### Finding the biaxial strain in the (0001) plane that gives GeSb2Te4 (R-3m) its target volume per atom

The question for GeSb2Te4 (R-3m) is at which biaxial strain in the (0001) plane its volume per atom reaches 30.39 Å³, within 0.04 Å³. We answer it with r2SCAN calculations in VASP. The choice is restricted to the settings we can actually run, which are 0, +1.5, +3 and +4.5 %.

The first run, at 0 %, gives 29.86 Å³.

So far the result is too low. We know that stretching a crystal usually gives it more volume, so that points to +1.5 % as the next setting. It gives 30.22 Å³.

Still short of the target after a step in the right direction, we continue to +3 %, which gives 30.40 Å³.

The search ends here, since this is within the tolerance. Total: three runs.